This entry tracks a search for the biaxial strain in the (001) plane that brings the density of In2Cu2SnSb (P-4m2) to 7.384 g/cm³, within 0.020 g/cm³, using PBEsol calculations in VASP. Bear in mind that we can only look at 0, +1.5, +3 and +4.5 %, since those are the settings for which runs can be done here.

At 0 %, the starting point, the result is 7.715 g/cm³.
The value so far is too high. Since stretching a crystal usually lowers its density, the next setting to try is +1.5 %, which gives 7.558 g/cm³.
A straight line through the last two runs reaches the target at about +3.2 %. The nearest available setting is +3 %, which gives 7.421 g/cm³.
The last step went the right way but not far enough, so the next run is at +4.5 %, further on. It gives 7.315 g/cm³.
No setting reaches the target within the tolerance. The target of 7.384 g/cm³ lies between the results for +3 % and +4.5 %, which are neighbours, but neither is close enough. The nearer one is +3 %, with 7.421 g/cm³. A straight line between the two results would hit the target at about +3.5 %.